The task is to find, among 11 crystals that contain beryllium, a crystal whose band gap is 5.65 eV. A deviation of 0.40 eV is allowed. The calculations use r2SCAN in Quantum ESPRESSO 7.5, one crystal after another. The atomic positions and cells had already been relaxed with PBEsol. For every candidate we already know the mean atomic mass. The table gives it.

<table>
<tr><th>candidate</th><th>structure</th><th>mean atomic mass (u)</th></tr>
<tr><td>BeCo</td><td>CsCl type</td><td>33.97</td></tr>
<tr><td>BeO</td><td>P4_2/mnm</td><td>12.51</td></tr>
<tr><td>ZnBeO2</td><td>Pmn2_1</td><td>26.60</td></tr>
<tr><td>MgBeO2</td><td>P3m1</td><td>16.33</td></tr>
<tr><td>BePd</td><td>CsCl type</td><td>57.72</td></tr>
<tr><td>BeS</td><td>zinc blende</td><td>20.54</td></tr>
<tr><td>BeF2</td><td>P3_121</td><td>15.67</td></tr>
<tr><td>BeO</td><td>rock salt</td><td>12.51</td></tr>
<tr><td>BeH2</td><td>P3_121</td><td>3.68</td></tr>
<tr><td>BeCl2</td><td>P3_121</td><td>26.64</td></tr>
<tr><td>ZnBeS2</td><td>P3m1</td><td>34.63</td></tr>
</table>

Earlier results for crystals that contain beryllium show that those with a higher mean atomic mass mostly have a smaller band gap. We use this to choose the next candidate.

1. We start with BeO (P4_2/mnm). The result is 7.94 eV.
2. The value exceeds the target. Next is BeS, with a higher mean atomic mass, namely 20.54 u. The calculation gives 3.57 eV.
3. The last two results define a straight line. On it, the target falls at a mean atomic mass of about 16.72 u. MgBeO2 comes closest, with 16.33 u, and gives 5.27 eV.

This crystal meets the target of 5.65 eV. We stop after three runs.